The runs below search 13 crystals that contain nitrogen for one whose effective hole mass is 1.82 mₑ, allowing 0.09 mₑ either way. Each run covers one candidate and uses PBEsol in VASP.

Earlier calculations give the band gap for every candidate, as shown in the following table.

```
candidate   structure  band gap (eV)
Sc2Ga3InN6      P-3m1           1.38
Ca2ZnN2        I4/mmm           0.67
YSc2AlN4         Cccm           0.30
Al2GaB3N6        P31m           3.86
Zr3Ge3N8          P-6           1.48
CsCSN            Pnma           4.20
ScZn2PN4          I-4           2.17
YSc3AlInN6       Pmm2           0.74
Sc4InN5          I4/m           0.90
Sc2BN3         P6_3mc           2.21
YScGaN3          Cmmm           0.42
Hf3Si3N8         P31c           2.29
YGaIn4N6           P3           0.72
```

The choice of candidates is guided by earlier results for crystals that contain nitrogen. In these, a larger band gap has mostly come with a larger effective hole mass. YSc2AlN4 is calculated first, with a result of 0.32 mₑ. The last result is too low, so a crystal with a larger band gap is next: ScZn2PN4, whose band gap is 2.17 eV. It gives 1.38 mₑ. To bring the result up, the search picks a crystal with a larger band gap: Sc2BN3 (2.21 eV). It gives 2.48 mₑ. The closest result in this search was 1.38 mₑ, for ScZn2PN4. According to the results and the rule used to choose candidates, the wanted crystal would need a band gap between 2.17 eV and 2.21 eV. Among the candidates not yet tried, none lies in that range, so the search closes without a match.